## Finding the biaxial strain in the (110) plane at which SrF2 (fluorite) reaches a target minimum direct gap

The biaxial strain in the (110) plane is sought at which the minimum direct gap of SrF2 (fluorite) reaches 6.795 eV, within 0.010 eV. This is answered by calculations with PBE+D3(BJ) in CP2K. Calculations can be carried out at -1.2, 0, +1.2 and +2.4 %, and at no other settings.

First, −1.2 % is tried. It gives 6.940 eV.

Too high a value was returned by the first run. That run had been made at an extreme setting. For this reason the remaining candidates all lie on one side, and 0 % is taken next. The result is 6.902 eV.

The last two runs are joined by a straight line. It meets the target at about +3.4 %. At +2.4 %, the nearest setting, 6.685 eV is found.

The target is placed at about +1.2 % by a straight line through the last two runs. The run at +1.2 %, the nearest setting, gives 6.795 eV.

The target of 6.795 eV is therefore reached within the tolerance. The search stops here.